A degree of spin polarisation near the Fermi level of 60.0 %, within 2.0 %, is the target for a search among 9 crystals with the Heusler structure that contain ruthenium. Each candidate is calculated in turn with r2SCAN in VASP. The mean atomic mass is already known for each candidate and is listed below.

```
candidate  mean atomic mass (u)
CoRu2Sn                   94.95
MnRu2Sn                   93.95
FeRu2Bi                  116.74
FeRu2Si                   71.52
MnAlRu2                   71.02
CuRu2Sn                   96.10
AlCo2Ru                   61.48
NiPt2Ru                  137.48
FeRu2Sn                   94.17
```

Earlier results for crystals with the Heusler structure that contain ruthenium show that those with a higher mean atomic mass mostly have a lower degree of spin polarisation near the Fermi level. For crystals with the Heusler structure that contain ruthenium, this is used to guide the choice. The first candidate is CuRu2Sn, with a calculated degree of spin polarisation near the Fermi level of 52.6 %. With the result too low, MnRu2Sn is calculated next, as its mean atomic mass of 93.95 u is lower. The value obtained is 83.9 %. A higher mean atomic mass is sought because the last value is too high. The candidate CoRu2Sn (94.95 u) is taken and gives 59.7 %. The target of 60.0 % is met, so this is the crystal that was looked for.